Using r2SCAN+D3(BJ) in VASP, we look for the biaxial strain in the (0001) plane that brings the strain normal to the plane of HfTiS4 (P-3m1) to 0.4 %, within 0.1 %. The answer has to come from a fixed set of settings, because runs are possible only at -2, -1, +1 and +2 %.

The first run, at -2 %, gives 0.8 %. The value so far is too high. Since a crystal that is stretched in a plane usually gets thinner across it, we move to -1 %, which gives 0.4 %. This is within the tolerance, so the search stops here.